A target band gap in crystals of three elements

Take 12 crystals of three elements. We're looking for a band gap of 4.1 eV, to within 0.3 eV. We compute one candidate at a time, with GLLB-SC in GPAW 26.7.0. The geometries here were relaxed with r2SCAN first. These calculations used them as they were. We don't have to calculate the mean atomic mass. It's already known for every candidate:

| candidate | structure | mean atomic mass (u) |
|---|---|---|
| Ta3NbO10 | Cm | 56.84 |
| HfTiO4 | I4_1/amd | 48.39 |
| MgCdSe2 | R-3m | 73.66 |
| Ga2TeSe2 | I4_1md | 85.00 |
| NaIO3 | P6_3 | 39.58 |
| Si6GeSn | Cm | 44.98 |
| SnSiO4 | Pmma | 35.13 |
| ZrSi3O8 | Fmm2 | 25.29 |
| ZnCdTe2 | P-4m2 | 108.25 |
| Cd2PbSe3 | P3m1 | 111.49 |
| GaCuS2 | I-42d | 49.35 |
| HfSiO4 | P-3m1 | 45.10 |

Earlier results on crystals of three elements tell us something. Mean atomic masses and band gaps mostly move in opposite directions there. A higher mean atomic mass points to a smaller band gap. That guides the search.

Let's begin with ZrSi3O8. We get 8.9 eV.

Too high. So next we want a higher mean atomic mass. That's MgCdSe2, at 73.66 u. It gives 1.7 eV.

The straight line through the last two results hits the target near 57.54 u in mean atomic mass. Of the crystals left, Ta3NbO10 is nearest, with 56.84 u. It comes out at 4.1 eV.

This crystal fits. The search ends here.